## Finding the pressure that gives SrCaZr2O6 (P4/mmm) a chosen lattice parameter a

For SrCaZr2O6 (P4/mmm), we search for the pressure at which the lattice parameter a equals 4.082 Å within 0.007 Å. All runs use PBEsol in VASP 6.6.1. Only 0, 5, 10, 15 and 20 GPa are available as settings for the runs.

A first run at 15 GPa returns 4.013 Å.

The current result is too low. We use the fact that pressure usually shortens the lattice parameters and choose 10 GPa as the next setting. This run gives 4.044 Å.

A linear estimate puts the target at about 3.9 GPa. The closest available setting is 5 GPa, which yields 4.078 Å.

This matches the target 4.082 Å within the tolerance, so no further run is needed. The search uses three runs.